At which biaxial strain in the (0001) plane does the volume per atom of Si3C (P3m1) reach 15.668 Å³, within 0.030 Å³? This is answered with r2SCAN calculations in VASP. Calculations can be carried out only at the following settings: 0, +0.8, +1.6 and +2.4 %.

At 0 %, the first run gives 15.030 Å³. So far the result is too low, and stretching a crystal usually gives it more volume. This points to +1.6 % as the next setting, which yields 15.444 Å³. From a linear estimate through the last two runs, the target lies near +2.47 %. The run at +2.4 %, the closest available, gives 15.657 Å³. This is within the tolerance of the target, and the search ends.